For SnO (P4/nmm), the question is which isotropic strain gives a shortest interatomic distance of 2.213 Å within 0.001 Å. Each run is a PBEsol calculation in the unnamed plane-wave code. The answer is limited to the computed settings, which are -4.29, -1.78, 0, +0.27, +1.19 and +4.54 %.

The first run, at −4.29 %, gives 2.161 Å.
The value so far is too low. Since stretching the lattice lengthens the bonds, the next run uses 0 %, which gives 2.210 Å.
The last two results, joined by a straight line, point to about +0.26 %. At +0.27 %, the nearest setting, the result is 2.213 Å.
The result meets the target of 2.213 Å within the tolerance. The search is complete.